### Search over biaxial strain in the (001) plane for the wanted density of CrCuF4 (Cmmm)

This part of the work searches over biaxial strain in the (001) plane for CrCuF4 (Cmmm) until its density matches 4.102 g/cm³ to within 0.010 g/cm³, using PBE calculations in GPAW 26.7.0. For now, the set of settings we can run is limited to -2.4, -1.2, 0, +1.2 and +2.4 %.

The first run, at +1.2 %, gives 4.044 g/cm³. Our current value is too low, and stretching a crystal usually lowers its density. That tells us which side to search, so the next setting was -1.2 %, giving 4.151 g/cm³.

A straight line through the last two runs reaches the target at about -0.1 %. The nearest setting we can use is 0 %, which gives 4.095 g/cm³. That is within the tolerance, so the search ends here after three runs.